At which pressure does the volume per atom of KInP2S7 (C2) reach 24.943 Å³, within 0.100 Å³? This is answered here by calculations with r2SCAN in the unnamed plane-wave code. Calculations are available only at the following settings: 0, 0.5, 1 and 2 GPa.

The search starts at 0 GPa, and the value there is 25.723 Å³. Because pressure lowers the volume per atom, a result that is too high tells us which side to search on. The next run uses 0.5 GPa and gives 24.977 Å³. The value is within the tolerance, which completes the search after two runs.